Matching a target effective electron mass within a set of crystals that contain cadmium

Using LDA in CP2K 2026.2, we look for a crystal with an effective electron mass of 0.62 mₑ, within 0.02 mₑ, among 11 crystals that contain cadmium. The candidates are calculated one by one. All calculations start from structures relaxed beforehand with PBE.

Earlier calculations give the minimum direct gap of each candidate, listed in the table below.

| candidate | structure | minimum direct gap (eV) |
|---|---|---|
| AlIn3Cd2O8 | R-3m | 0.90 |
| ScInCdO4 | R3m | 1.09 |
| LaYCdO4 | I4mm | 2.04 |
| MgZnCdO3 | Cm | 0.61 |
| Ca2ZnCdO4 | Pm | 1.47 |
| Zn2Cd4Se3S3 | P3m1 | 0.32 |
| CdS | P6_3mc | 0.73 |
| MgZn3CdO5 | R3m | 0.39 |
| Mg3Zn2CdO6 | P3m1 | 0.70 |
| Mg2ZnCdO4 | Pm | 1.01 |
| Mg3CdGe4O8 | Pm | 1.26 |

To choose the next candidate, we use a trend seen in earlier results for crystals that contain cadmium: those with a larger minimum direct gap mostly have a larger effective electron mass.

We start with Zn2Cd4Se3S3. Its effective electron mass is 0.06 mₑ.

The result is below the target. We therefore pick a crystal with a larger minimum direct gap, LaYCdO4 (2.04 eV), and get 0.62 mₑ.

This is within the tolerance, so this crystal is the one we were looking for.